Results of the density search over crystals of space group Pmn2_1

Among 13 crystals of space group Pmn2_1, I looked for one with a density of 3.028 g/cm³, within 0.300 g/cm³, calculating one at a time with MACE-MPA-0 in MACE.

The table gives the mean atomic mass, known beforehand, for each candidate.

| candidate | mean atomic mass (u) |
|---|---|
| Ga2AsN | 57.09 |
| PtIrSi2 | 110.87 |
| SiCN2 | 17.03 |
| MgSnO2 | 43.75 |
| CrHO2 | 21.25 |
| PdRuSi2 | 65.91 |
| AuHO2 | 57.49 |
| OsAsP | 98.71 |
| ZrSiO4 | 30.55 |
| Al2CoCu | 44.11 |
| HfPtGe2 | 129.71 |
| NiPdGe | 79.25 |
| NiCu2Sn | 76.12 |

The guide here was a trend from earlier results for crystals of space group Pmn2_1, in which a higher mean atomic mass mostly comes with a higher density.

1. PdRuSi2 came first and gave 7.718 g/cm³.
2. Too high, so I picked SiCN2, whose mean atomic mass of 17.03 u is lower. Its result was 2.978 g/cm³.

This one fits, and the search ended after two runs.